## Finding the pressure at which Ti2GeC (P6_3/mmc) reaches a set mean nearest-neighbour distance

The aim is the pressure at which the mean nearest-neighbour distance of Ti2GeC (P6_3/mmc) comes to 2.237 Å, within 0.002 Å. The runs use PBEsol in the unnamed plane-wave code. The accessible settings are limited to 0, 3, 6, 9 and 12 GPa.

The search starts at 0 GPa, which gives 2.258 Å. So far the result is too high. Because pressure usually brings the atoms closer together, the search moves to 3 GPa. The result there is 2.247 Å. A straight line through the last two runs reaches the target at about 5.7 GPa. The nearest available setting, 6 GPa, gives 2.236 Å. The value falls within the tolerance, and no further runs are needed.

The table gives every run from this text, in order of execution.

| pressure (GPa) | mean nearest-neighbour distance (Å) |
|---|---|
| 0 | 2.258 |
| 3 | 2.247 |
| 6 | 2.236 |